Which of 12 crystals that contain aluminium has a density of 1.1 g/cm³, within 0.2 g/cm³? The density is calculated with PBE in the unnamed code, one candidate at a time. The table lists the known mean atomic mass of each candidate.

```
candidate    structure  mean atomic mass (u)
Al5TeO4          P-3m1                 32.65
Al2W2O          P4/mmm                 87.53
ScAl2N3           Cmmm                 23.49
Li6AlB3           Pm-3                 10.11
Al3Si2F         P6/mmm                 26.02
AlCu5            P-6m2                 57.45
Al2Te           I4/mmm                 60.52
AlClF2        P6_3/mmc                 25.11
ScAl2      cubic Laves                 32.97
AlN              Pm-3n                 20.49
Ti3Al5Ni2       P4/mmm                 39.59
AlO5            P6/mmm                 17.83
```

Within crystals that contain aluminium, earlier results indicate that the density is mostly higher where the mean atomic mass is higher. This guides which candidate comes next. Candidate one is Al3Si2F, at 2.6 g/cm³. This is too high, so the next candidate has a lower mean atomic mass: Li6AlB3, at 10.11 u. It gives 1.0 g/cm³. With this result, the crystal sought is found after two runs.